### Searching crystals that contain nickel for a given mean nearest-neighbour distance

Target: a mean nearest-neighbour distance of 2.6149 Å, within 0.0200 Å. Candidates: 13 crystals that contain nickel. Method: HSE06 in VASP 6.6.1, one calculation at a time.

The table gives the mean atomic mass, known for all candidates.

```
candidate              mean atomic mass (u)
Ba3SrNi4O8 (Imm2)                        54
Ca2NiN2 (I4/mmm)                         33
BaSr3Ni4O8 (Imm2)                        48
NiSiGe (half-Heusler)                    53
Ni3PtSi8 (Pm-3m)                         50
BaSrNi2O4 (Amm2)                         51
Ni3Sn (Cu3Au type)                       74
NiSi2 (fluorite)                         38
Cs2NiBrCl5 (I4mm)                        65
BaNiO2 (Cmcm)                            57
TiNiGe (half-Heusler)                    60
Ni2Si (antifluorite)                     48
SrNiO2 (Cmcm)                            45
```

Earlier data on crystals that contain nickel help here. Those with a higher mean atomic mass tend to have a larger mean nearest-neighbour distance. So the mean atomic mass points to the next candidate.

The first candidate is Ba3SrNi4O8. Its mean nearest-neighbour distance comes out at 2.0675 Å. Too low. Next comes a crystal with a higher mean atomic mass, Ni3Sn (74 u). Result: 2.6053 Å. The result is within the tolerance. The search ends with this crystal.